The aim is to find the biaxial strain in the (001) plane at which CdS (rock salt) has a volume per atom of 21.087 Å³, within 0.060 Å³. Each run is an r2SCAN calculation in VASP. Only 0, +1.5, +3 and +4.5 % are possible as settings for the runs.

The search starts at 0 %. The result is 20.343 Å³.

So far the result is too low. It is known that stretching a crystal usually gives it more volume. This points to +1.5 % as the next setting, which gives 20.717 Å³.

A straight line through the last two runs reaches the target at about +3.0 %. The nearest available setting is +3 %, which gives 21.103 Å³.

This is within the tolerance, and the search ends after three runs.